Matching a desired elastic constant C13 within a set of crystals of space group P-42m

To find a crystal among 15 crystals of space group P-42m whose elastic constant C13 is 105.4 GPa, within 2.0 GPa, we run GFN1-xTB calculations in tblite for one candidate at a time.

Earlier calculations provide the mean nearest-neighbour distance of each candidate, and we list these values here.

```
candidate	mean nearest-neighbour distance (Å)
Al4SbAsP2	2.41
B4SbAs2P	2.04
Si6SnPb	2.48
B4As2PN	1.83
Sc2Ga5InN8	1.96
GeSnC14	1.66
ScGa6InN8	2.00
Ga4SbAs2P	2.50
Ga2InSbN4	2.04
Si14GeSn	2.43
YGa6InN8	2.00
Al4As2PN	2.19
ScIn6BN8	1.94
In4As2PN	2.41
Ga4SbAsP2	2.49
```

Earlier results for crystals of space group P-42m show that those with a larger mean nearest-neighbour distance mostly have a lower elastic constant C13. This guides the choice of the next candidate.

For Al4SbAsP2, the first candidate, the result is 46.8 GPa.

Since the result is too low, we move to B4SbAs2P, whose mean nearest-neighbour distance of 2.04 Å is smaller. Its result is 87.3 GPa.

From a linear estimate based on the last two candidates, a mean nearest-neighbour distance of about 1.87 Å should meet the target. The nearest remaining crystal is B4As2PN, with 1.83 Å, and its result is 106.7 GPa.

This is the crystal that was sought, so the search ends here.